**A survey of crystals that contain magnesium for a chosen effective hole mass**

The task is to find, among 12 crystals that contain magnesium, a crystal with an effective hole mass of 0.21 mₑ, give or take 0.03 mₑ. Calculations with LDA, carried out in GPAW, are made for one candidate after another. The structures used here were not relaxed with the same method but had been relaxed beforehand with PBEsol. From earlier calculations, we know the minimum direct gap of each candidate. The values are collected in the table below.

```
candidate,minimum direct gap (eV)
MgCd2Te2Se (P3m1),0.68
MgCdTe2 (P-4m2),1.27
BaMg2Bi2 (P-3m1),0.56
Mg3H2Cl4 (I4/mmm),3.54
MgZn3O4 (P3m1),1.15
MgCdSe2 (P3m1),1.16
Mg7CdTe2S6 (P3m1),0.60
MgSe (rock salt),2.38
MgCdSn2O6 (R3),1.79
MgZn3Hg2Te6 (Cm),0.30
MgZnCdTe3 (P6_3mc),0.86
MgZnSe2 (Pmn2_1),1.69
```

Among crystals that contain magnesium, a larger minimum direct gap has mostly gone together with a larger effective hole mass in earlier results, and the search uses this to decide which candidate to try.

Taking MgZn3O4 first, we obtain 0.63 mₑ. Because the last value is too high, the next candidate should have a smaller minimum direct gap. BaMg2Bi2, at 0.56 eV, is chosen and yields 0.11 mₑ. A linear estimate from the last two results places the target at a minimum direct gap of roughly 0.67 eV. Among those left, MgCd2Te2Se, with 0.68 eV, is nearest, and its result is 0.19 mₑ. This crystal is therefore the one the search was looking for.